For Al2GaInP4 (Pm), the share of P replaced by Ge is sought at which the maximum gap near the Fermi level equals 1.631 eV within a tolerance of 0.060 eV. The maximum gap near the Fermi level is calculated with SCAN using GPAW 26.7.0. The geometries were not optimized with the present method. They had been relaxed with PBE in advance. Calculations are available only at 0, 6.25, 12.5 and 25 %.

Initially, a run is made at 25 %. It returns 0.348 eV.

A value that is too low at the very edge of the range leaves only one direction open. Accordingly, 6.25 % is tried next, with a result of 1.191 eV.

The direction of the last step was correct, but its size was not sufficient. A run further on, at 0 %, yields 1.604 eV.

This lies within the tolerance, and no further runs are required.